**Biaxial strain in the (0001) plane needed to reach a target strain normal to the plane for AlBN2 (R3m)**

Goal: find the biaxial strain in the (0001) plane at which AlBN2 (R3m) has a strain normal to the plane of 0.27 % within 0.06 %, using PBEsol calculations in VASP. At settings other than -2, -1, +1 and +2 %, no runs can be done.

Starting at +1 % yields -0.30 %. Next is -2 %, chosen because a crystal that is stretched in a plane usually gets thinner across it and the value so far is too low. It gives 0.60 %. From the last two results, a straight line suggests roughly -0.9 %. The nearest choice is -1 %, which gives 0.30 %. This falls within the tolerance, so the search for 0.27 % ends with three runs.

Run log, in chronological order:

\begin{tabular}{lr}
\hline
strain (\%) & normal strain (\%) \\
\hline
1 & -0.30 \\
-2 & 0.60 \\
-1 & 0.30 \\
\hline
\end{tabular}